**Tuning the band gap of MgZnSn6O8 (single layer) through the biaxial strain in its plane**

The question is at what biaxial strain in its plane the band gap of MgZnSn6O8 (single layer) equals 2.292 eV, give or take 0.010 eV. Each run is a PBEsol calculation in CP2K. Calculations can be done at 0, +1, +2 and +4 % and at no other setting.

At 0 %, the result is 2.576 eV.
We started at the end of the range, and the result came out too high. That leaves settings on one side only. Next is +2 %, which gives 2.440 eV.
Drawing a straight line through the last two results gives roughly +4.2 %. The nearest setting we can use is +4 %, and it gives 2.288 eV.
That is within the tolerance, so the search stops here.